The task is to find which of 10 crystals that contain silver has a bulk modulus of 111 GPa, give or take 4 GPa. Each candidate is calculated in turn with rev-vdW-DF2, using CP2K. Previous calculations have established the formation energy of every candidate. These values are collected in the following table.

| candidate | structure | formation energy (eV/atom) |
|---|---|---|
| ScAg | CsCl type | -0.29 |
| Li2InAg | F-43m | -0.28 |
| Ag2PbBiI | P3m1 | -0.05 |
| Ag2PbSbI | P3m1 | -0.13 |
| AgPt3 | Cu3Au type | 0.05 |
| Mg2ZnAg | Heusler | -0.14 |
| Ag3Pt | Cu3Au type | 0.02 |
| Ag3Au | Cu3Au type | -0.05 |
| Li2AlAg | F-43m | -0.26 |
| Ag3Au | P4/mmm | -0.03 |

In earlier results for crystals that contain silver, the formation energy and the bulk modulus have mostly risen together, so that a higher formation energy meant a higher bulk modulus. The search follows this trend.

For Ag2PbSbI, tried first, the bulk modulus is 32 GPa.

The last result lies below the target, which calls for a higher formation energy. The candidate AgPt3, at 0.05 eV/atom, yields 218 GPa.

The last result lies above the target, which calls for a lower formation energy. The candidate Ag2PbBiI, at -0.05 eV/atom, yields 30 GPa.

A linear estimate from the two latest results suggests a formation energy of roughly -0.01 eV/atom. Among those not yet tried, Ag3Au (P4/mmm) is nearest, with -0.03 eV/atom. Its result is 113 GPa.

The value now falls within the accepted range around the target, so this is the crystal the search was after.